This page tracks a search through 12 films with (10-10) faces for an ionisation energy of 5.90 eV within 0.06 eV, with each candidate calculated separately in VASP 6.6.1 at the HSE06 level. The geometries were taken from an earlier relaxation with r2SCAN. Below is the band gap of every candidate as obtained in earlier calculations.

```
candidate       crystal structure              film  band gap (eV)
Al5GaN6(10-10)               P31m             9.4 Å          4.097
InN(10-10)               wurtzite             9.2 Å          0.996
MgPb3S4(10-10)               R-3m             5.8 Å          0.926
GaSb(10-10)              wurtzite            14.9 Å          1.030
CdS(10-10)               wurtzite            10.7 Å          2.456
SiC(10-10)               wurtzite  13.3 Å, H-capped          3.572
CdSe(10-10)              wurtzite             3.8 Å          2.621
ZnHgS2(10-10)              P6_3mc             3.4 Å          2.361
CdCN2(10-10)                 R-3m             6.1 Å          1.619
HgTe(10-10)              wurtzite            15.9 Å          0.738
AlAs(10-10)              wurtzite             6.9 Å          2.305
Li2SnF6(10-10)              P-31m             8.7 Å          7.903
```

The choice is guided by a pattern seen in earlier results for films with (10-10) faces: a larger band gap mostly comes with a higher ionisation energy.

A first calculation for GaSb(10-10) gives an ionisation energy of 4.80 eV.

Below target. A candidate with a larger band gap is taken: CdSe(10-10), band gap = 2.621 eV, giving 6.15 eV.

A linear estimate based on the last two results points to a band gap of about 2.326 eV. Among the candidates still open, AlAs(10-10) (2.305 eV) is nearest, giving 5.86 eV.

With this result the search is complete, as this crystal is the one we set out to find.